A target volume per atom among crystals that contain tin

The task is to find, among 16 crystals that contain tin, a crystal whose volume per atom is 27.68 Å³ to within 0.60 Å³. I run PET-OMAD-S calculations in UPET 0.3.1 for one candidate after another. As a guide, here is the known mean atomic mass of each candidate.

| candidate | structure | mean atomic mass (u) |
|---|---|---|
| ZrHfSnO6 | P3m1 | 53.8 |
| AuSn8Sb | C222 | 126.8 |
| Si4GeSnP8 | Pm | 39.4 |
| W2GeSn3 | Cm | 132.7 |
| ZnAg2SnS4 | I-42m | 66.0 |
| Si2Sn | C2/m | 58.3 |
| MgSnB2O6 | R-3 | 26.1 |
| HfSn3F10 | Pmmm | 51.8 |
| Li2ZnSnS4 | I-42m | 40.8 |
| Li4SnO4 | I4/m | 23.4 |
| WSnO5 | Pmc2_1 | 54.6 |
| NaSn2As2 | R-3m | 82.1 |
| CdSnAs2 | I-42d | 95.2 |
| Pd2SnBi | P-6m2 | 135.1 |
| Si7SnC8 | F-43m | 25.7 |
| Si15Sn | Amm2 | 33.7 |

Among crystals that contain tin, a higher mean atomic mass mostly goes with a larger volume per atom, as earlier results show. This tells me which candidate to try.

The first candidate is Si4GeSnP8. Its volume per atom comes out as 20.93 Å³.

That is too low, so I turn to a crystal with a higher mean atomic mass: NaSn2As2, whose mean atomic mass is 82.1 u. It gives 25.49 Å³.

A linear estimate based on the last two results points to a mean atomic mass of about 102.6 u. With 95.2 u, CdSnAs2 is the closest candidate left. It gives 28.00 Å³.

With this crystal I have found the one with 27.68 Å³, after three runs in all.